We're looking among 11 crystals that contain hafnium for one with a band gap of 4.1 eV, give or take 0.2 eV. Each candidate is calculated with SCAN in VASP, one after the other. Before these calculations, the crystal structures had already been relaxed with r2SCAN. For each candidate the mean atomic mass is already available, as listed below.

| candidate | mean atomic mass (u) |
|---|---|
| Sr3ZrHf2O9 (P4/mmm) | 57 |
| HfO2 (Fd-3m) | 70 |
| Ba2HfTiO6 (P4/mmm) | 60 |
| Ba4Hf2TiSnO12 (I4/mmm) | 63 |
| HfSiO4 (I4_1/amd) | 45 |
| HfCoNiSi2 (Cccm) | 70 |
| HfSnS4 (Pmma) | 71 |
| ZrHfW2P4 (Pmm2) | 95 |
| HfSnS4 (Imma) | 71 |
| HfPdGe2 (I4/mcm) | 108 |
| Hf3Nb2N5 (R-3m) | 79 |

We can lean on what is known for crystals that contain hafnium. There, those with a higher mean atomic mass have mostly shown a smaller band gap, and this guides the choice.

1. So we try Ba4Hf2TiSnO12 first, and the band gap is 3.3 eV.
2. Too low. We go to a lower mean atomic mass and take Sr3ZrHf2O9, whose mean atomic mass is 57 u. That gives 4.0 eV.

This is close enough to the target of 4.1 eV, so the search can stop with this crystal.